The aim here is a band gap of 0.27 eV for InTe (P-6m2), to within 0.03 eV, by adjusting the biaxial strain in the (0001) plane. Each trial is a calculation with PBE+D3(BJ) in GPAW. It helps to keep in mind that the calculations cover just -1.5, -0.75, 0 and +1.5 %, and nothing beyond these settings.

The search opens at 0 %, with a result of 0.22 eV. This falls short of the target. One result alone cannot tell us the direction to go, so we try +1.5 % next and get 0.00 eV. The wrong direction, as it turned out. A run at -1.5 %, on the other side, yields 0.48 eV. The target is now enclosed by the results at -1.5 % and 0 %. The next step is -0.75 %, between them, which yields 0.36 eV. Here the search comes up empty. The results for -0.75 % and 0 % lie on either side of 0.27 eV, and there is no setting between them to try. Neither is within the tolerance, though 0 % is the closer one, with 0.22 eV. Joining the two results with a straight line gives an estimate of about -0.27 %.